The aim is a density of 12.490 g/cm³ (tolerance 0.060 g/cm³) for TaCrN (P4/nmm), to be reached by adjusting the share of Cr replaced by Ru. All runs are carried out with UPET at the PET-OMat-S level. No settings other than 0, 25, 50, 75 and 100 % are available for runs.

The initial run is carried out at 0 % and gives 12.163 g/cm³. The first run was made at an extreme of the available settings, and the value obtained was too low. Only the settings on one side therefore remain, and 50 % is taken next. It gives 12.867 g/cm³. A linear estimate from the last two results places the target near 23 %. The closest setting available is 25 %, which yields 12.530 g/cm³. The result agrees with the target, 12.490 g/cm³, to within the tolerance. The search is therefore stopped.